We are looking among 11 crystals that contain aluminium for one with an effective hole mass of 0.844 mₑ, give or take 0.040 mₑ. Candidates are calculated one by one with PBE in FLEUR MaX-R8.1. The geometries were taken as relaxed with PBEsol, a different method from the one used for these results.

From earlier calculations, the candidates have the following values of minimum direct gap:

| candidate | structure | minimum direct gap (eV) |
|---|---|---|
| AlGaInP3 | Imm2 | 1.517 |
| AlIn2AsP2 | I-4m2 | 0.938 |
| AlSb | wurtzite | 1.021 |
| YSc2AlN4 | I4/mmm | 0.371 |
| ScAlO3 | R3c | 4.893 |
| AlGa2As2P | I-4m2 | 1.343 |
| YSc2AlN4 | Pm | 2.067 |
| AlInO3 | P6_3/mmc | 2.698 |
| Lu2ScAlO6 | P4/mmm | 2.958 |
| Y2ScAlO6 | P4/mmm | 2.628 |
| Al2InAsP2 | I-4m2 | 1.767 |

Among crystals that contain aluminium, those with a larger minimum direct gap mostly have a larger effective hole mass as well, judging by earlier results. That shapes which candidate we try.

1. The first candidate is YSc2AlN4 (I4/mmm), and its effective hole mass comes out at 0.387 mₑ.
2. Below target, so on to AlGaInP3, where the minimum direct gap is larger (1.517 eV). It gives 0.242 mₑ.
3. The result for AlGaInP3 moved away from the target, against the rule of thumb, so minimum direct gap is clearly not the whole story. We carry on. Since the value is too low, we try Lu2ScAlO6, which has a larger minimum direct gap of 2.958 eV. Result: 0.826 mₑ.

That matches the target of 0.844 mₑ, and the search ends with this crystal.